### Searching crystals of space group P-4m2 that contain selenium for a target minimum direct gap

Here we go through 12 crystals of space group P-4m2 that contain selenium, calculating the minimum direct gap of one at a time with PBE0@PBE in GPAW, until one reaches 3.1 eV within 0.1 eV. The crystal structures were relaxed beforehand with PBEsol.

Each candidate's mean atomic mass is available in advance, as listed below.

\begin{tabular}{lr}
\hline
candidate & mean atomic mass (u) \\
\hline
Zn2SeS & 60.45 \\
Cd2TeSe & 107.85 \\
ZrHfSe4 & 97.60 \\
KLiH2Se2 & 34.33 \\
MgCdSe2 & 73.66 \\
Zn2TeSe & 84.33 \\
ZnCdSe2 & 83.93 \\
Bi2SeCl2O & 97.31 \\
Cd2SeS & 83.96 \\
Mg2SeS & 39.91 \\
CsKMgSe2 & 70.85 \\
ZnCd2HgSe4 & 100.83 \\
\hline
\end{tabular}

Earlier results for crystals of space group P-4m2 that contain selenium show that those with a higher mean atomic mass mostly have a smaller minimum direct gap. This guides the choice of candidates.

We start with KLiH2Se2, which gives 4.2 eV. We need a lower value, so we choose Zn2SeS with its higher mean atomic mass of 60.45 u. It gives 3.5 eV. A straight line through the last two points reaches the target at a mean atomic mass near 75.38 u. The best match left is MgCdSe2, with a mean atomic mass of 73.66 u, which gives 3.1 eV. The search ends here, since this crystal is the one sought.